## Search over pressure for a chosen band gap of CaCO3 (Ama2)

The question here is which pressure brings the band gap of CaCO3 (Ama2) to 4.929 eV, within 0.010 eV. I ran r2SCAN in Quantum ESPRESSO 7.5 to find it. The crystal structures were relaxed beforehand with PBE, not with the method used here. The available runs cover 0, 2.5, 5 and 10 GPa and nothing in between.

The run at 0 GPa comes out at 5.217 eV.

My first run used a setting at one end of the available range, and the value came out too high. That left only the settings on one side. I ran 5 GPa next, and it gave 5.092 eV.

Drawing a straight line through the last two results puts the target at about 11.5 GPa. At 10 GPa, the nearest setting I can use, the result is 4.935 eV.

This result meets the target within the tolerance, and three runs were enough.